Search among 13 sodium-doped crystals for a change in volume per atom of 1.55 %, tolerance 0.20 %. Each candidate run separately with PET-OMat-S+D3(BJ) in UPET 0.3.1. Below is the distance to the site's neighbours for every candidate, taken from earlier calculations.

| candidate | crystal structure | defect | mean distance to neighbours (Å) |
|---|---|---|---|
| Mg2IBr3 | P3m1 | Na-doped, cell of 24 atoms | 2.834 |
| InSe | R3m | Na-doped, cell of 28 atoms | 2.898 |
| LiAlO2 | P4_12_12 | Na-doped, cell of 32 atoms | 2.191 |
| Ca2Nb2O7 | Fd-3m | Na-doped, cell of 44 atoms | 2.391 |
| Li7TaO6 | R3 | Na-doped, cell of 28 atoms | 2.181 |
| LiTaO3 | R3c | Na-doped, cell of 40 atoms | 2.317 |
| MgTe | wurtzite | Na-doped, cell of 36 atoms | 2.929 |
| CsRb3H4 | Pm-3m | Na-doped, cell of 32 atoms | 2.683 |
| SiC | P6_3mc | Na-doped, cell of 32 atoms | 2.208 |
| MoSe2 | P6_3/mmc | Na-doped, cell of 24 atoms | 2.681 |
| GaN | wurtzite | Na-doped, cell of 36 atoms | 2.214 |
| BaCuSi2P3 | P2_1/m | Na-doped, cell of 42 atoms | 3.245 |
| KMgF3 | cubic perovskite | Na-doped, cell of 35 atoms | 2.798 |

Among sodium-doped crystals, earlier results link a larger distance to the site's neighbours to a smaller change in volume per atom in most cases. The choice follows this.

1. First calculation, Na-doped InSe: -0.38 %.
2. This is below the target, so a crystal with a smaller distance to the site's neighbours is next: Na-doped MoSe2, with 2.681 Å. It gives 1.61 %.

That matches the target of 1.55 %. This is the crystal we looked for.